### Searching crystals of three elements for a given elastic constant C11

Target: an elastic constant C11 of 417 GPa, within 10 GPa. Candidates: 12 crystals of three elements. Each is calculated in turn with r2SCAN+rVV10, using VASP.

Known volumes per atom of the candidates, from earlier calculations:

```
candidate,volume per atom (Å³)
AlTlSe2 (I4/mcm),25.9
SnPbBr4 (R-3m),34.3
In3As2P (I-4m2),27.3
KCdCl3 (cubic perovskite),27.5
MnH2O2 (P-3m1),8.6
WMoTe4 (P-6m2),25.8
MgPbO2 (P4mm),17.2
Lu2MgAl (Heusler),22.8
MgSnTe2 (P4/mmm),29.1
TaAlRu2 (Heusler),14.5
NiAs2O6 (P-31m),9.6
W3MoS8 (P-6m2),18.1
```

Guide: among crystals of three elements, earlier results link a larger volume per atom with a lower elastic constant C11 in most cases.

1. The search starts with MgSnTe2, which gives 90 GPa.
2. Since the value is too low, the next candidate has a smaller volume per atom: NiAs2O6, with 9.6 Å³. Result: 421 GPa.

This crystal meets the target 417 GPa, and the search ends.